**Which share of Sb replaced by As gives BiSb (R3m) the wanted lattice parameter c**

The question was at which share of Sb replaced by As the lattice parameter c of BiSb (R3m) reached 11.387 Å, within 0.030 Å. We answered it with PET-OMAD-S calculations in UPET. Runs were possible only at 0, 25, 50, 75 and 100 %.

At 25 %, the first run gave 11.331 Å. The result fell short. We needed a second point, so we ran at 0 %. The value was 11.396 Å. That fell within the tolerance. No further run was needed.